The goal is a density of 5.15 g/cm³ for Co2NiRuSi8 (C2/m), with a tolerance of 0.01 g/cm³. We vary the biaxial strain in the (010) plane and calculate each case with PBE in VASP. Only a fixed set of settings can be run: -1, -0.5, 0, +0.5 and +1 %.

We start at +1 %. The result is 5.11 g/cm³. Here the result is too low. Since stretching a crystal usually lowers its density, we can tell where to look rather than guess. The next run uses 0 %, and it yields 5.15 g/cm³. That value is near enough to the target, so we stop after two runs.